The question here is which pressure gives Co2NiRuSi8 (Cm) a mean nearest-neighbour distance of 2.2929 Å, to within 0.0020 Å. Calculations with r2SCAN, run in VASP, are used to answer it. Within this protocol, a run can be made at each of 0, 4, 8 and 12 GPa, and at no setting outside this list.

The first run, at 0 GPa, gives 2.3084 Å.

So far the result is too high. It is known that pressure usually brings the atoms closer together. The search therefore continues with 8 GPa, and the calculation returns 2.2793 Å.

The last two runs, joined by a straight line, point to roughly 4.3 GPa. The closest setting that can be used is 4 GPa, and it yields 2.2932 Å.

This meets the target of 2.2929 Å: at 4 GPa the value is 2.2932 Å. The search took three runs.